### Finding a target volume per atom for CaS (rock salt) by varying the pressure

Our question is simple to state: what pressure brings the volume per atom of CaS (rock salt) to 22.33 Å³, to within 0.05 Å³? Calculations with PET-OMAD-S in UPET will tell us. Runs are available at 0, 1, 2 and 3 GPa and at no other settings.

Starting at 1 GPa, the calculation returns 21.99 Å³.

A value that is too low can be corrected with some basic physics: pressure lowers the volume per atom. So we move to 0 GPa. This gives 22.34 Å³.

This lies within the tolerance, so we are done.